We search for the strain along [001] under uniaxial stress that brings the minimum direct gap of TeSe5 (P1) to 0.360 eV ± 0.008 eV. All runs use revPBE+D3(BJ) in PySCF 2.15.1. Structures were taken from an earlier relaxation with PBEsol. The choice of setting is limited to -3, -2, -1 and 0 %.

A first calculation at -3 % yields 0.479 eV. The starting setting was at the edge of the range, and its value is too high. So the search can only move one way. Next is -2 %, with a result of 0.414 eV. From a straight line through the last two points, the target lies at about -1.2 %. The run at -1 % gives 0.361 eV. This lies within the tolerance. The search stops here, after three runs.